At which biaxial strain in the (001) plane does the density of KNbO3 (cubic perovskite) reach 4.57 g/cm³, within 0.02 g/cm³? PBEsol calculations in Quantum ESPRESSO 7.5 answer this. The entries for this crystal cover -2, -1, 0, +1 and +2 % and no other settings.

At 0 %, the starting point, the result is 4.72 g/cm³. The value so far is too high. Since stretching a crystal usually lowers its density, the next run uses +1 %, which gives 4.65 g/cm³. A linear estimate through the last two points gives about +2.1 %, so the next run is at +2 %. It yields 4.57 g/cm³. With this run the target of 4.57 g/cm³ is reached within the tolerance, after three runs in all.